# Finding the right band gap among crystals of three elements

Goal: find which of 13 crystals of three elements has a band gap of 1.175 eV, within 0.100 eV. We calculate the band gap one candidate at a time with r2SCAN in GPAW. The structures used here were relaxed with PBEsol first.

For guidance, the mean atomic mass of each candidate, already known:

```
candidate	structure	mean atomic mass (u)
TiSnSe4	Imma	80
NaYSe2	R-3m	67
SrZn2Sb2	P-3m1	92
GeSn2Pb	Pmm2	129
Ca3SnH2	Cmcm	40
Ga3AlN4	Cm	37
Al2InN3	I-4m2	35
Ga4Sb3P	Cm	84
Ga3InO6	R-3	42
Sr2ZnN2	I4/mmm	54
Ni2AgSn	Heusler	86
WSiGe	Pmmn	95
LiZnAs	half-Heusler	49
```

The choice is guided by earlier results for crystals of three elements, where a higher mean atomic mass mostly came with a smaller band gap.

Run 1 is Ga4Sb3P, and the band gap comes out as 0.000 eV. Too low, so we chose Sr2ZnN2, with a lower mean atomic mass of 54 u. It gives 1.160 eV. This one fits 1.175 eV within the tolerance, so the search ends here after two runs.